### A target effective hole mass among crystals that contain hafnium

The target is an effective hole mass of 0.62 mₑ with a tolerance of 0.03 mₑ, among 12 crystals that contain hafnium. Calculations use PBE in CP2K, one candidate at a time.

Each candidate's minimum direct gap is already available from earlier calculations, as shown here.

```
candidate              minimum direct gap (eV)
Hf3Ge3N8 (P-6)                           1.447
HfNiSi (half-Heusler)                    1.205
BaSrHfTiO6 (F-43m)                       2.351
ZrHfPb2O6 (I4/m)                         2.279
HfPbO3 (I4/m)                            2.434
Hf2TiPb3O9 (P4/mmm)                      1.645
Zr3Hf3Ge2O16 (C2)                        4.259
HfTiPb2O6 (P4/m)                         2.182
CsHf2AlS5O (Amm2)                        1.425
Hf2As2S (P-3m1)                          0.858
Zr3HfO8 (R-3m)                           3.744
HfSi5N8 (R-3m)                           1.901
```

In earlier results on crystals that contain hafnium, the effective hole mass was mostly larger for those with a larger minimum direct gap. This trend guides the choice. The search starts with Hf2As2S, which yields 0.27 mₑ. To raise the value, the next choice has a larger minimum direct gap: Hf2TiPb3O9, with 1.645 eV, giving 0.45 mₑ. By a linear estimate, the target corresponds to a minimum direct gap of about 2.388 eV. The next candidate is BaSrHfTiO6, nearest at 2.351 eV, which gives 1.17 mₑ. The last two results, joined by a straight line, point to a minimum direct gap of roughly 1.812 eV. Among those left, HfSi5N8 is closest at 1.901 eV, and its result is 0.62 mₑ. This crystal is the match, and the search concludes.